Which of 13 crystals of space group Cmcm that contain germanium has a net spin moment per atom of 0.626 μB, within 0.080 μB? The net spin moment per atom is calculated with PBE+U in VASP 6.6.1, one candidate at a time. Each candidate's volume per atom is known from earlier calculations and appears in the following table.

```
candidate     volume per atom (Å³)
Eu3Ru2Ge3                     22.8
SrFe2Ge2O7                    15.5
VCuGeO4                       11.3
BaVGe2O7                      15.1
EuFe4Co2Ge6                   14.1
Gd2Ru4Ge5                     19.4
Ca3EuNi4Ge3                   20.0
EuGa2Ge4                      22.9
SrMnGe2O7                     14.3
EuRu2GeC                      16.6
GdMn2GeC                      14.6
Gd3Al2Pt4Ge2                  20.4
GdFe6Ge6                      14.3
```

The choice rests on earlier results for crystals of space group Cmcm that contain germanium, in which a larger volume per atom mostly comes with a larger net spin moment per atom.

Eu3Ru2Ge3 comes first. Its net spin moment per atom is 2.684 μB. Since the value is too high, EuFe4Co2Ge6 follows, with its smaller volume per atom of 14.1 Å³. The result is 0.073 μB. A straight line through the last two results puts the target at a volume per atom of about 15.9 Å³. Of those left, SrFe2Ge2O7 comes nearest (15.5 Å³), and it gives 0.000 μB. SrFe2Ge2O7 goes the wrong way, which shows that volume per atom is not all that matters. The search continues from here. Since the value is too low, Gd2Ru4Ge5 follows, with its larger volume per atom of 19.4 Å³. The result is 0.000 μB. Too low, so the search moves to a larger volume per atom. Gd3Al2Pt4Ge2, at 20.4 Å³, gives 1.973 μB. By a straight line through the last two results, the target lies at a volume per atom of roughly 19.7 Å³. Next is Ca3EuNi4Ge3 (20.0 Å³), with a result of 0.641 μB. Ca3EuNi4Ge3 gives 0.641 μB, close enough to 0.626 μB, after six runs in all.